Which of 13 crystals that contain indium reaches a formation energy of -1.307 eV/atom, within 0.090 eV/atom? To answer this, the formation energy is computed with MACE-MPA-0 in MACE 0.3.16 for one candidate at a time.

The table below lists the mean nearest-neighbour distance of each candidate, as known from earlier calculations.

| candidate | structure | mean nearest-neighbour distance (Å) |
|---|---|---|
| ScAlIn2N4 | I-4m2 | 2.1566 |
| Y2GaInO6 | P-6m2 | 2.0816 |
| LaInPt | P-62m | 2.9689 |
| Ga3InSbAs3 | Amm2 | 2.5315 |
| In8AuPd | C222 | 2.8224 |
| In4AsP2N | R3m | 2.4395 |
| In3BrO4 | P4/mmm | 2.3104 |
| InCu3S3 | R-3 | 2.4053 |
| InCu2 | I4/mmm | 2.6397 |
| AlGa2In3As6 | P1 | 2.5333 |
| Sc2InCu3O6 | C2/m | 1.9261 |
| Al2In2As3P | Pm | 2.4916 |
| AlGa2InO6 | R3 | 1.9481 |

The choice is guided by earlier results for crystals that contain indium, where the formation energy is mostly higher when the mean nearest-neighbour distance is larger.

The first calculation, for Y2GaInO6, yields -2.786 eV/atom.

The result falls short of the target, so the search moves to AlGa2In3As6, whose mean nearest-neighbour distance of 2.5333 Å is larger. It gives -0.304 eV/atom.

A linear estimate based on the last two results points to a mean nearest-neighbour distance of about 2.3508 Å, so In3BrO4, whose mean nearest-neighbour distance of 2.3104 Å is nearest among those left, is calculated next. It gives -1.336 eV/atom.

With this value the crystal meets the requirement, and no further candidates need to be calculated.